**A density target and a screen of crystals that contain tungsten**

To find a crystal among 9 crystals that contain tungsten with a density of 6.9 g/cm³ (within 0.1 g/cm³), I calculated candidates one at a time using GFN1-xTB in tblite.

Each candidate's mean atomic mass is already available and listed here.

| candidate | structure | mean atomic mass (u) |
|---|---|---|
| W2Mo2SeS7 | Pm | 72 |
| W3MoSe7S | P3m1 | 103 |
| W3MoSeS7 | P3m1 | 79 |
| TaWMo2Se8 | P-6m2 | 99 |
| W4Se7S | Cm | 110 |
| W2Mo2Se5S3 | P3m1 | 88 |
| LiW6Se8 | R-3 | 116 |
| TaW6 | I4/mmm | 183 |
| VW2MoS8 | Pmm2 | 64 |

To pick the next candidate, it helps that earlier results for crystals that contain tungsten show the density mostly rising with the mean atomic mass: a higher mean atomic mass tends to mean a higher density. Starting with VW2MoS8, the result is 6.4 g/cm³. Since the result is below the target, I picked W2Mo2SeS7, with a higher mean atomic mass of 72 u, and got 6.9 g/cm³. With that, the search is over, since this crystal meets the target within tolerance.